# In search of the right pressure: the density of Si4GeC5 (Cm)

At which pressure does the density of Si4GeC5 (Cm) come to 3.85 g/cm³, within 0.01 g/cm³? I tried to answer this with PET-OMat-S calculations in UPET 0.3.1. Only the following settings could be computed: 0, 4, 8 and 12 GPa.

My first run, at 0 GPa, gives 3.77 g/cm³. So far the value was too low. It is well established that pressure raises the density, so the next setting to try was 4 GPa, and it gave 3.84 g/cm³. This is within the tolerance, so the search is over.